We look for a crystal with a maximum zone-centre phonon frequency without LO shift of 748 cm⁻¹, give or take 9 cm⁻¹, among 10 crystals of 5 elements. The maximum zone-centre phonon frequency without LO shift is computed for one candidate after another, with SevenNet-0 in SevenNet 0.13.0.

The mean atomic mass of each candidate is known beforehand and is shown below.

```
candidate       structure  mean atomic mass (u)
SrCaZrSnO6           P4mm                 43.36
Al2GaBSb3N           Amm2                 64.22
CsKNClO8            I-4m2                 29.12
Rb2ZnSeSO6           R-3m                 40.30
LiTaNbAgO6             R3                 48.47
SrZrHfPbO6          F-43m                 66.05
NaGaInCuO4           P3m1                 41.88
CaZrSnPbO6          F-43m                 55.32
BaSrHfSnO6           Pmmm                 61.81
Li2Ta3NbAg2O12         R3                 52.87
```

Among crystals of 5 elements, a higher mean atomic mass has mostly gone with a lower maximum zone-centre phonon frequency without LO shift in earlier results. We use that to guide the choice. First up is Rb2ZnSeSO6, with a maximum zone-centre phonon frequency without LO shift of 906 cm⁻¹. The value lies above the target, and CaZrSnPbO6, whose mean atomic mass of 55.32 u is higher, is tried next. The result is 805 cm⁻¹. A straight line through the last two results puts the target at a mean atomic mass of about 63.80 u. Of the candidates left, Al2GaBSb3N comes nearest (64.22 u), and it gives 598 cm⁻¹. The linear estimate from the last two results is a mean atomic mass of about 57.77 u. We take BaSrHfSnO6, at 61.81 u the nearest one left, and get 741 cm⁻¹. So this is the one, and no further candidates need checking.